# A target elastic constant C13 among crystals that contain sulfur

Goal: among 11 crystals that contain sulfur, find one whose elastic constant C13 is 13 GPa within 1 GPa. Method: PBE+D3(BJ) calculations in the unnamed code, one candidate after another.

The following table gives the formation energy of the candidates, taken from earlier calculations.

```json
[
  {"candidate": "WMoSeS3 (P3m1)", "formation energy (eV/atom)": -0.882},
  {"candidate": "Sb2Te2S (R3m)", "formation energy (eV/atom)": -0.175},
  {"candidate": "Ti4Te3Se3S2 (P3m1)", "formation energy (eV/atom)": -0.918},
  {"candidate": "Zr2CS2 (I4/mmm)", "formation energy (eV/atom)": -0.912},
  {"candidate": "WMo3S8 (P-6m2)", "formation energy (eV/atom)": -1.002},
  {"candidate": "Al4TeSe2S (P3m1)", "formation energy (eV/atom)": -0.589},
  {"candidate": "ReSeS (R3m)", "formation energy (eV/atom)": -0.265},
  {"candidate": "Ge3Se2S4 (P-3m1)", "formation energy (eV/atom)": -0.282},
  {"candidate": "HfTaSeS3 (P3m1)", "formation energy (eV/atom)": -1.315},
  {"candidate": "Ga2Tl2Se3S (P3m1)", "formation energy (eV/atom)": -0.325},
  {"candidate": "ZrTiSe2S2 (P-3m1)", "formation energy (eV/atom)": -1.390}
]
```

Earlier results for crystals that contain sulfur show that those with a higher formation energy mostly have a higher elastic constant C13. This rule guides the choice of the next candidate.

The first calculation is for ZrTiSe2S2 and gives 10 GPa.

To raise the result, we choose a higher formation energy. The candidate HfTaSeS3 (−1.315 eV/atom) gives 9 GPa.

For HfTaSeS3, the value went the wrong way, contrary to the rule of thumb. This shows that the formation energy is not the only factor. We continue. To raise the result, we choose a higher formation energy. The candidate WMo3S8 (−1.002 eV/atom) gives 11 GPa.

From the last two results, a straight line points to a formation energy near −0.689 eV/atom. Al4TeSe2S is nearest among those left, with −0.589 eV/atom, and gives 10 GPa.

Al4TeSe2S gives a result further from the target, although the rule of thumb suggested otherwise. Other factors besides the formation energy play a role. The search continues. To raise the result, we choose a higher formation energy. The candidate Ga2Tl2Se3S (−0.325 eV/atom) gives 12 GPa.

The value is within the tolerance. This crystal is therefore the one sought, and the search ends after five runs.